### Target phonon-limited resistivity at 300 K of RuO2 (rutile) and the strain along [110] under uniaxial stress that yields it

We search for the strain along [110] under uniaxial stress at which the phonon-limited resistivity at 300 K of RuO2 (rutile) reaches 38.2 μΩ cm within 0.3 μΩ cm, using PBEsol calculations in the unnamed code. The available settings are limited to -0.5, 0, +0.5 and +1 %.

The search begins at 0 %, which gives 39.6 μΩ cm. The value exceeds the target. To find the direction, we run a second calculation at +1 %, which gives 44.4 μΩ cm. From a straight line through the two most recent runs, the target lies at roughly -0.29 %. At -0.5 %, the closest available setting, we find 38.1 μΩ cm. This lies within the tolerance of the target, and the search ends here.